ZrHfTi2O8 (Pmmm): finding the biaxial strain in the (001) plane that gives a wanted band gap

The aim here is to find the biaxial strain in the (001) plane at which ZrHfTi2O8 (Pmmm) has a band gap of 1.799 eV, to within 0.007 eV. The runs were done with PBEsol in VASP. Be aware that the structures were not relaxed with the same method. The relaxation was done earlier with PBE. Bear in mind that we can only look at -2, -1, 0, +1 and +2 %, since those are the settings for which runs can be done here.

At 0 %, the starting point, the result is 1.814 eV. That is too high, and one run alone does not show which way to move, so a second run was made at -2 %. It gives 1.881 eV.

That moved away from the target. Going the other way, to +1 %, gives 1.781 eV. Neither 0 % nor +1 % gives a result within the tolerance, although these two neighbours enclose the target of 1.799 eV. A straight line between their results reaches the target near +0.5 %. The best available setting is 0 %, which gives 1.814 eV.